The search covers 10 crystals of space group R3m for an elastic constant C13 of 29.25 GPa ± 3.00 GPa. Each candidate is calculated separately with PET-OMAD-S in UPET. Earlier calculations provide the following formation energies for the candidates.

```
candidate    formation energy (eV/atom)
In5Sb3As2                        −0.104
V2Ru3Ge2                         −0.347
GaSbAsP                           0.049
Si2GeSn2C3                        0.373
LaZnGaPt                         −0.740
AlGa2In2Sb5                      −0.086
Y2Sc2AlN5                        −1.746
Cd8Te3Se4S                       −0.482
Ga3In2SbAs4                      −0.205
Al3Ga2As5                        −0.382
```

In earlier results for crystals of space group R3m, the formation energy and the elastic constant C13 mostly move in opposite directions. A candidate with a higher formation energy is therefore expected to have a lower elastic constant C13. The first candidate is GaSbAsP, with an elastic constant C13 of 18.24 GPa. The value is too low. In5Sb3As2, whose formation energy is lower at −0.104 eV/atom, gives 28.48 GPa. The result lies within the tolerance, so the search stops at this crystal.